Matching a target band gap within a set of crystals that contain zinc

The question addressed is which of 9 crystals that contain zinc reaches a band gap of 3.5 eV, within 0.2 eV. The band gap is obtained candidate by candidate from LDA calculations in Quantum ESPRESSO 7.5. The calculations were performed on structures that had been relaxed with PBE beforehand. The candidates are listed below together with their mean atomic mass, which is known beforehand.

```
candidate,structure,mean atomic mass (u)
MgZn2CdO4,P3m1,41.4
Zn4HgS5,I-4m2,62.2
ZnCdO2,P-4m2,52.4
ZnAg2SiSe4,C2,78.1
Mg2Zn3CdO6,P3m1,37.8
CaZnGeSe3,P-6,69.2
Zn2CuAg,P4/mmm,75.5
ZnSO4,F-43m,26.9
ZnAl2O4,spinel,26.2
```

For crystals that contain zinc, earlier results indicate that the band gap is mostly smaller where the mean atomic mass is higher. This trend is used to choose the next candidate.

1. The first candidate is CaZnGeSe3, with a calculated band gap of 0.0 eV.
2. The value is below the target. A lower mean atomic mass is therefore sought, and ZnSO4 (26.9 u) is calculated next, giving 4.2 eV.
3. A straight line through the last two results puts the target at a mean atomic mass of about 34.0 u. Of the remaining candidates, Mg2Zn3CdO6 comes closest, at 37.8 u, and gives 0.5 eV.

On the basis of the results so far and the rule that guided the search, the wanted crystal should have a mean atomic mass between 26.9 u and 37.8 u. None of the remaining untried candidates lies in that range, so the search ends here without a match. The closest result was that of ZnSO4, with 4.2 eV.